The task is to find the pressure that brings the lattice parameter a of TiVSi (R3m) to 6.75 Å. A deviation of up to 0.01 Å is accepted. We use r2SCAN in VASP 6.6.1. Only the settings 0, 3, 6 and 12 GPa are available for runs.

The search begins at 0 GPa, with a result of 6.92 Å. The current result is too high. Because pressure usually shortens the lattice parameters, the search turned to 3 GPa, which gave 6.87 Å. Drawing a straight line through the last two results gives about 10.2 GPa. The run at 12 GPa, the nearest setting, yields 6.74 Å. The result lies within the tolerance. No further runs are needed.